The aim is to identify, among 13 crystals that contain copper, one with a maximum zone-centre phonon frequency without LO shift of 297.68 cm⁻¹ within 8.00 cm⁻¹. The candidates are calculated one after the other with SevenNet-0 in SevenNet. For each candidate, the volume per atom has already been calculated. The values are given below.

```json
[
  {"candidate": "Al2CuPtRu2 (P4mm)", "volume per atom (Å³)": 13.6},
  {"candidate": "Mg2CdCu (Heusler)", "volume per atom (Å³)": 18.3},
  {"candidate": "CaCu2Te2 (P-3m1)", "volume per atom (Å³)": 24.5},
  {"candidate": "Al2CoCu (Pmc2_1)", "volume per atom (Å³)": 12.7},
  {"candidate": "Al3CuAg (P3m1)", "volume per atom (Å³)": 16.6},
  {"candidate": "CdCu2SiO4 (P-3m1)", "volume per atom (Å³)": 12.1},
  {"candidate": "Cu3AgPt (R3m)", "volume per atom (Å³)": 14.2},
  {"candidate": "InCuSe2 (P6_3/mmc)", "volume per atom (Å³)": 27.2},
  {"candidate": "LiCuAg (Imma)", "volume per atom (Å³)": 16.9},
  {"candidate": "MnCu3 (Cmmm)", "volume per atom (Å³)": 12.4},
  {"candidate": "Al5Ni3CuIr (P4mm)", "volume per atom (Å³)": 12.8},
  {"candidate": "CuIrWMo (Pmm2)", "volume per atom (Å³)": 14.5},
  {"candidate": "Al5CoNi3Cu (P4mm)", "volume per atom (Å³)": 12.3}
]
```

In earlier results for crystals that contain copper, the maximum zone-centre phonon frequency without LO shift mostly falls as the volume per atom rises, a larger volume per atom going with a lower maximum zone-centre phonon frequency without LO shift. This trend guides the selection.

As the first candidate, Al5CoNi3Cu is taken. Its maximum zone-centre phonon frequency without LO shift comes out as 326.15 cm⁻¹. A crystal with a larger volume per atom is needed because the last value is too high. The choice falls on Al2CuPtRu2 (volume per atom 13.6 Å³), which gives 358.27 cm⁻¹. The calculation for Al2CuPtRu2 leads away from the target, contrary to the rule of thumb. Other factors besides the volume per atom must be involved, and the search is resumed. To lower the result, a crystal with a larger volume per atom is required, and Al3CuAg, with 16.6 Å³, is selected. It gives 289.84 cm⁻¹. After three runs, Al3CuAg is found to meet the target, with 289.84 cm⁻¹.